Calculations with LDA in CP2K are run on one candidate at a time to find which of 11 crystals that contain chlorine has an effective electron mass of 0.13 mₑ, within 0.01 mₑ. Before the calculations, the structures were relaxed using PBEsol. Earlier calculations give the following minimum direct gap for each candidate.

```
candidate            minimum direct gap (eV)
NaAgCl2 (P4/mmm)                       3.079
Ca2SbCl (P3m1)                         1.277
Cu2BrCl (Pmc2_1)                       0.406
Mg2Ge2N3Cl3 (R3)                       1.730
CaH12Cl2O6 (P321)                      5.380
Cs4MgAs2Cl12 (R-3m)                    3.021
Cs2Tl2I3Cl3 (R3m)                      0.834
Cs2SnCl6 (Fm-3m)                       2.388
K2BrClO6 (R3m)                         4.198
Cs2Sn2Br3Cl3 (P4mm)                    0.737
Cs2AgSbCl6 (Fm-3m)                     2.152
```

In crystals that contain chlorine, as earlier results show, a larger effective electron mass mostly accompanies a larger minimum direct gap. The search uses this as a guide.

Candidate one is K2BrClO6: 0.98 mₑ.

The last result is too high, so a crystal with a smaller minimum direct gap comes next: Cu2BrCl, at 0.406 eV. It gives 0.14 mₑ.

This crystal is the one sought, and the search ends.